### Selection of crystals that contain nitrogen by density

Among 11 crystals that contain nitrogen, a crystal with a density of 5.3 g/cm³ within 0.3 g/cm³ is sought. The density is obtained for one candidate after another from SevenNet-0 calculations in SevenNet. Each candidate is listed below together with its known mean atomic mass.

| candidate | structure | mean atomic mass (u) |
|---|---|---|
| Zr2HfN3 | P2/m | 67 |
| HfN | zinc blende | 96 |
| Ga4PN3 | P-43m | 44 |
| ZrHfTaN3 | Imm2 | 82 |
| Li3IrN | Pm-3m | 45 |
| Ti4SN4O | Cm | 30 |
| AlGaIn2N4 | Aem2 | 48 |
| Ti4WN5 | Immm | 45 |
| HfW2MoN2 | P4mm | 112 |
| Zr2HfCN2 | Imm2 | 67 |
| AlGa3As2N2 | Cm | 52 |

Within crystals that contain nitrogen, earlier results show a higher density for most of those with a higher mean atomic mass. This serves as a guide in choosing among the candidates. The search begins with HfW2MoN2. Its density is calculated as 14.7 g/cm³. With the result too high, a candidate with a lower mean atomic mass is selected, namely Ga4PN3 at 44 u. It yields 5.2 g/cm³. The crystal sought has thus been found after two runs.